### Searching crystals of space group Cm for a target Young's modulus

Below, 12 crystals of space group Cm are examined one at a time until one has a Young's modulus within 7 GPa of 156 GPa. Each Young's modulus is calculated with PBEsol in the unnamed plane-wave code.

Earlier calculations give the volume per atom for every candidate, as shown in the following table.

| candidate | volume per atom (Å³) |
|---|---|
| AlIn2As2P | 25.297 |
| AlGa5As2P4 | 20.966 |
| Zr4Si3Ge5 | 17.199 |
| TaAgPt3 | 15.585 |
| Al3GaSbAs2P | 23.583 |
| YScAlGaN4 | 11.378 |
| NbGa2SbO8 | 12.473 |
| In3Ag3TeSe5 | 22.446 |
| In4SbAsP2 | 28.196 |
| In4I2BrCl | 32.066 |
| Al2B4Sb2AsP3 | 16.945 |
| Cd3HgTeSe2S | 28.791 |

In earlier results for crystals of space group Cm, the Young's modulus was mostly lower when the volume per atom was larger. The next candidate is chosen with this in mind.

Starting with YScAlGaN4, we obtain 178 GPa. Since the result exceeds the target, the next choice is NbGa2SbO8, whose volume per atom of 12.473 Å³ is larger. It yields 158 GPa. So this is the crystal that was looked for, and no further candidates need to be checked.